The aim is to find, among 14 crystals that contain hafnium, one with a minimum direct gap of 1.849 eV (tolerance 0.100 eV). Each candidate is calculated in turn with PBEsol in VASP.

From earlier calculations, the candidates have the following formation energies:

| candidate | formation energy (eV/atom) |
|---|---|
| Hf2SnPb3O9 (P4/mmm) | -2.25 |
| HfSn3Se2S6 (Cm) | -0.64 |
| ZrHf2O6 (P-3m1) | -3.59 |
| Zr3HfO8 (P-43m) | -3.56 |
| HfSn3O8 (C2/m) | -2.22 |
| HfCu2Se3 (C2/m) | -0.74 |
| KLaHfPbO6 (F-43m) | -2.42 |
| HfSi5N8 (Pm) | -1.21 |
| HfTi2Pb3O9 (Pmm2) | -2.49 |
| Zr2HfTiSe8 (Amm2) | -1.14 |
| Hf2GePbO6 (P4/mmm) | -2.44 |
| HfSiO4 (I4_1md) | -3.07 |
| Hf2In2O7 (C2/m) | -2.58 |
| Hf4Cd3SnO12 (Im-3) | -2.61 |

Following earlier results for crystals that contain hafnium, in which a higher formation energy mostly came with a smaller minimum direct gap, the choice is made accordingly.

First up is Hf2SnPb3O9: 2.458 eV. Since the value is too high, we pick HfSn3O8 with its higher formation energy (-2.22 eV/atom) and obtain 1.892 eV. The result is within tolerance, so this is the crystal sought, and the search ends after two runs.